We search among 12 crystals of space group P-4m2 for one with a band gap of 0.505 eV within 0.090 eV, computing one candidate after the other with WC in FLEUR. The calculations start from structures already relaxed with PBE. For each candidate, the mean atomic mass is already known:

```
candidate   mean atomic mass (u)
Ga4BiSb3                     107
CdZnS2                        60
Al4BiSb3                      85
MgZn5O6                       37
In4BiSb3                     129
ZrHf2TiO8                     52
ZrGeO4                        38
NbAlO4                        31
Ga2SbP                        73
NiPd2PtGe2                   102
GaAlN2                        31
Si2GeC                        35
```

Earlier results for crystals of space group P-4m2 show that those with a higher mean atomic mass mostly have a smaller band gap. We use this to guide the choice.

The search begins with CdZnS2 and obtains 1.199 eV. That is too high, so we take a crystal with a higher mean atomic mass: Al4BiSb3, with 85 u. It gives 0.703 eV. A straight line through the last two results places the target at a mean atomic mass of about 95 u. Among the remaining candidates, NiPd2PtGe2 comes nearest, with 102 u, and gives 0.000 eV. The results so far and the search rule put the mean atomic mass of the wanted crystal between 85 u and 102 u. No untried candidate falls in that range, so the search ends without a match. The closest result belongs to Al4BiSb3, with 0.703 eV.